The question addressed is which of 9 crystals of the CdI2 type reaches a c-axis thermal expansion coefficient at 300 K of 35.9 ×10⁻⁶/K, within 0.4 ×10⁻⁶/K. The c-axis thermal expansion coefficient at 300 K is obtained candidate by candidate from PBEsol calculations in VASP 6.6.1.

Values of the shear modulus from earlier calculations are listed below for all candidates.

```
candidate,shear modulus (GPa)
V2C,91.82
Ta2C,148.26
IrRu2,236.25
Al2Cu,56.24
Ag2H,21.80
BaSi2,39.87
Ag2F,23.38
PtRu2,171.63
Ag2O,28.83
```

In earlier results for crystals of the CdI2 type, the crystals with a higher shear modulus mostly have a smaller c-axis thermal expansion coefficient at 300 K. The search makes use of this. Starting with Ag2O, one obtains a c-axis thermal expansion coefficient at 300 K of 13.0 ×10⁻⁶/K. The value is below the target. A lower shear modulus is therefore sought, and Ag2H (21.80 GPa) is calculated next, giving 35.8 ×10⁻⁶/K. It is thus the crystal that was sought, and the search ends here.